# Finding the biaxial strain in the (001) plane that gives Si2GeO6 (C222) a chosen volume per atom

For Si2GeO6 (C222), we look for the biaxial strain in the (001) plane that gives a volume per atom of 14.68 Å³, accepting a deviation of 0.02 Å³. The runs are done with SevenNet at the SevenNet-0 level. No settings other than -2.25, -1.5, -0.75 and 0 % can be used for a run.

We begin with 0 %, which yields 14.89 Å³. Known from physics: stretching a crystal usually gives it more volume. With the current value too high, the search moves to -1.5 % and obtains 14.72 Å³. The direction was right, but the step was too short. The next run is at -2.25 %, further on. It gives 14.62 Å³. Since -2.25 % and -1.5 % are adjacent settings and their results lie on opposite sides of the target of 14.68 Å³, the search cannot go further. Neither is close enough. Of the two, -1.5 % comes nearer, giving 14.72 Å³. Drawing a straight line between the two results, the target would lie at about -1.80 %.